This problem asks for the biaxial strain in the (001) plane that brings the strain normal to the plane of Si2Ge3Sn (C222) to -0.87 %, within 0.20 %. Each run is a PBEsol calculation in GPAW 26.7.0. The settings for which runs can be made are limited to -2, -1, +1 and +2 %. Values between or beyond these cannot be calculated.

The search begins at -2 %, where the result is 1.63 %. With the value too high, the choice of the next setting follows from physics: a crystal that is stretched in a plane usually gets thinner across it. The run at -1 % gives 0.82 %. The straight line through the two most recent results meets the target at roughly +1.1 %. At +1 %, the nearest setting available, the result is -0.83 %. This lies within the tolerance of the target value, and no further runs are needed.